Identification of a crystal of prescribed defect formation energy among point defects in crystals that contain tungsten

Which of 13 point defects in crystals that contain tungsten has a defect formation energy of 3.911 eV, within 0.200 eV? The defect formation energy is calculated with PBEsol in VASP, one candidate at a time. Values of the maximum shift of a host atom are available for all candidates from earlier calculations. They are set out in the following table.

```
candidate	crystal structure	defect	max. shift of a host atom (Å)
Ba2CoWO6	Fm-3m	O vacancy, cell of 29 atoms	0.167
Ru6WMo	P-6m2	Mo-on-Ru antisite (site 2 of 2), cell of 24 atoms	0.090
WMoSi3Ge	P4mm	W-on-Ge antisite, cell of 24 atoms	0.026
Al5CuWMo	P4/mmm	W-on-Mo antisite, cell of 32 atoms	0.006
W3MoO12	P4mm	W vacancy (site 2 of 3), cell of 31 atoms	0.295
Cd2WMoO8	P2	O vacancy (site 1 of 4), cell of 23 atoms	0.815
WMo3N4	P-3m1	Mo-on-W antisite, cell of 32 atoms	0.009
W2Mo3N5	P-6m2	N vacancy (next to 6 Mo), cell of 39 atoms	0.100
WMoN2	P-6m2	Mo vacancy, cell of 31 atoms	0.122
TaWMoP3	P3m1	H interstitial, cell of 25 atoms	0.028
CrWB8	C2/m	B vacancy (site 2 of 4), cell of 29 atoms	0.086
MgW	Cmmm	Mg vacancy, −1.5% biaxial strain in the (001) plane, cell of 35 atoms	0.411
W2MoSi6	C222	Mo-on-Si antisite (next to 3 Mo, 5 Si and 2 W), cell of 36 atoms	0.072
```

For point defects in crystals that contain tungsten, a higher defect formation energy has mostly been found together with a larger maximum shift of a host atom in earlier results, and candidates are chosen on this basis.

The first candidate is the Mg vacancy in MgW, and its defect formation energy comes out as 0.709 eV.

As the value lies below the target, the O vacancy in Cd2WMoO8 is selected, having a larger maximum shift of a host atom of 0.815 Å. It gives 3.983 eV.

The crystal looked for is thus identified, its result matching the target of 3.911 eV.